At which biaxial strain in its plane does the ionisation energy of PbO (single layer) reach 5.42 eV? A deviation of 0.01 eV is allowed. The runs use PBE0 in the unnamed code. These calculations used fixed structures. They had been relaxed earlier with PBE. The settings at which a calculation may be performed are restricted to 0, +0.75, +1.5 and +3 %.

The search begins at 0 %. There the value is 5.49 eV. An end setting was tried first, and the value was too high. The remaining settings all lie on one side of it. Next comes +0.75 %, which gives 5.45 eV. Draw a straight line through the last two results. It meets the target near +1.31 %. The closest setting is +1.5 %, which gives 5.42 eV. The target is met within the tolerance. That ends the search after three runs.